**A target maximum zone-centre phonon frequency without LO shift among crystals that contain mercury**

The workflow calculates the maximum zone-centre phonon frequency without LO shift of 9 crystals that contain mercury, one at a time. It stops when a result lies within 20 cm⁻¹ of 268 cm⁻¹. The calculations use SevenNet-0 in SevenNet. For each candidate, the bulk modulus is already known from earlier calculations. The table shows these values.

| candidate | bulk modulus (GPa) |
|---|---|
| HgSnTeSe (Ima2) | 19 |
| HgSnCO (R3m) | 109 |
| Ca2Hg3Si (R-3m) | 43 |
| Cu2HgSiTe3S (Cm) | 41 |
| MgHgBi (half-Heusler) | 45 |
| Ag2HgGeSe2S2 (Fmm2) | 45 |
| Cd7HgTe2S6 (P3m1) | 44 |
| Ca3Cu2HgO6 (P2/m) | 104 |
| NaLiHg (P-6m2) | 13 |

Earlier results cover crystals that contain mercury. They show that a higher bulk modulus mostly comes with a higher maximum zone-centre phonon frequency without LO shift. The workflow uses this to pick candidates.

1. Candidate one is Ag2HgGeSe2S2. It yields 327 cm⁻¹.
2. The value exceeds the target. A crystal with a lower bulk modulus is chosen next: Cu2HgSiTe3S, at 41 GPa. It gives 469 cm⁻¹.
3. The result for Cu2HgSiTe3S does not follow the rule of thumb. It lies further from the target. Other factors besides the bulk modulus matter. Since the value is too high, the next crystal needs a lower bulk modulus. NaLiHg has a bulk modulus of 13 GPa. Its calculated value is 258 cm⁻¹.

This crystal meets the tolerance. The search among candidates is complete.